This entry follows a search through 11 crystals of space group R-3m for a basal-plane thermal expansion coefficient at 300 K of 9.2 ×10⁻⁶/K, within 0.5 ×10⁻⁶/K. Each candidate is calculated in turn with PBEsol, using VASP. Earlier calculations give the shear modulus of each candidate, listed below.

| candidate | shear modulus (GPa) |
|---|---|
| LiYS2 | 32.70 |
| RbLaO2 | 36.73 |
| Sr2IN | 27.96 |
| ScAlIn2N4 | 116.86 |
| AlCuO2 | 82.26 |
| YScIn2N4 | 96.67 |
| NaTiO2 | 87.97 |
| LiYTe2 | 22.17 |
| ZrTaC2 | 205.38 |
| Ba2NCl | 20.29 |
| Al4C3 | 114.21 |

For crystals of space group R-3m, earlier results point to a rule: a higher shear modulus usually means a smaller basal-plane thermal expansion coefficient at 300 K. That guides the choice of candidates. First up is RbLaO2. Its basal-plane thermal expansion coefficient at 300 K comes out at 10.0 ×10⁻⁶/K. That is too high, so next comes a crystal with a higher shear modulus: AlCuO2, at 82.26 GPa. It gives 9.1 ×10⁻⁶/K. That matches the target of 9.2 ×10⁻⁶/K, so the search ends here.